**Searching crystals of space group C2/m that contain oxygen for a target volume per atom**

Which of these 11 crystals of space group C2/m that contain oxygen has a volume per atom of 10.96 Å³, within 0.20 Å³? The volume per atom is calculated for one candidate at a time with CHGNet 0.3.0+D3(BJ) in the chgnet package. The mean atomic mass of every candidate is already known and listed below.

| candidate | mean atomic mass (u) |
|---|---|
| GeSn3O8 | 46.40 |
| ScInO3 | 41.55 |
| HfTiO4 | 48.39 |
| Sc2Si2O7 | 23.46 |
| AlGaO3 | 28.94 |
| RuC3Br2O3 | 38.32 |
| LiNbO3 | 29.57 |
| Al2O3 | 20.39 |
| Ta2ZnO6 | 58.14 |
| LuTiClO3 | 51.05 |
| HfTi3O8 | 37.51 |

For crystals of space group C2/m that contain oxygen, the mean atomic mass and the volume per atom have mostly risen together in earlier results. So we pick candidates with that in mind.

1. For ScInO3, the first candidate, the calculation gives 12.77 Å³.
2. The last result sits above the target. Next comes HfTi3O8, with its lower mean atomic mass of 37.51 u, and it gives 10.99 Å³.

That fits the target of 10.96 Å³. The crystal is found after two runs.